**Looking for a target density among crystals of space group Cmmm**

So we have 11 crystals of space group Cmmm to pick from. Target density: 8.1 g/cm³, tolerance 0.3 g/cm³. Calculations are r2SCAN-L in VASP 6.6.1, one crystal at a time. For each candidate we already know the mean atomic mass. Here it is:

| candidate | mean atomic mass (u) |
|---|---|
| RuW | 142 |
| AlWS4 | 57 |
| TiTaMo4 | 102 |
| Y3TiN4 | 46 |
| Mo2SiGe | 73 |
| Ti2SiGe | 49 |
| TaWMo4 | 125 |
| TiSi3O8 | 22 |
| HfTi2N | 72 |
| LaWO4 | 64 |
| Si3GeO8 | 24 |

In crystals of space group Cmmm, earlier results link the two. A higher mean atomic mass mostly means a higher density. We let that steer the choice.

Let's begin with Si3GeO8. We get 4.8 g/cm³. The value is too low, so we move to a higher mean atomic mass. We take AlWS4 (57 u) and get 4.9 g/cm³. That's below the target. We go for a higher mean atomic mass: TiTaMo4, with 102 u. Result: 10.5 g/cm³. A linear estimate from the last two results says: mean atomic mass near 83 u. The nearest candidate left is Mo2SiGe, with 73 u. Result: 8.1 g/cm³. That is close enough to 8.1 g/cm³. We are done after four runs.